For Al5InAs3P3 (P1), the task is to find the strain along [100] under uniaxial stress at which the volume per atom comes to 22.506 Å³, give or take 0.020 Å³. The runs were done with GFN1-xTB in tblite 0.8.0. Since the calculations can only be done at 0, +1.2, +2.4 and +3.6 %, the question really comes down to which of these settings gets closest.

A first run at 0 % gives 22.148 Å³.

The current result is too low, and stretching a crystal usually gives it more volume. Putting those two together, the next setting to try was +2.4 %. It gave 22.385 Å³.

If the value changed linearly, the target would be reached near +3.6 %. So the next run is at +3.6 %, the nearest setting available, giving 22.499 Å³.

This is close enough to the target of 22.506 Å³, and the search ends after three runs.